**Finding a crystal with a chosen elastic constant C33 among crystals of space group P6_3/mmc that contain nitrogen**

We have 11 crystals of space group P6_3/mmc that contain nitrogen and want one with an elastic constant C33 of 280.0 GPa, give or take 20.0 GPa. The elastic constant C33 is calculated with MACE-MPA-0, using MACE, for one crystal at a time. Earlier calculations provide the mean nearest-neighbour distance for all candidates, listed here.

```
candidate	mean nearest-neighbour distance (Å)
TiCrN2	2.080
YTaN2	2.265
ZrMoN2	2.211
Zr2TiN	2.479
BeReN2	2.006
VBeN2	1.945
Zr2CrN	2.429
CrBeN2	1.918
Zr4AlN3	2.372
MnBeN2	1.934
Hf2InN	2.453
```

Earlier results for crystals of space group P6_3/mmc that contain nitrogen show that those with a larger mean nearest-neighbour distance mostly have a lower elastic constant C33. We use this to guide the choice.

1. The first candidate is MnBeN2, and its elastic constant C33 comes out as 418.1 GPa.
2. To bring the result down, we pick a crystal with a larger mean nearest-neighbour distance, namely TiCrN2 at 2.080 Å. The calculation gives 401.2 GPa.
3. That is too high, so we turn to a crystal with a larger mean nearest-neighbour distance: YTaN2, with 2.265 Å. It gives 457.6 GPa.
4. Here the rule of thumb fails: YTaN2 takes us further from the target. The mean nearest-neighbour distance alone does not decide the result, but we continue. To bring the result down, we pick a crystal with a larger mean nearest-neighbour distance, namely Hf2InN at 2.453 Å. The calculation gives 283.8 GPa.

This crystal is the one we were looking for, since its result lies within the tolerance of the target.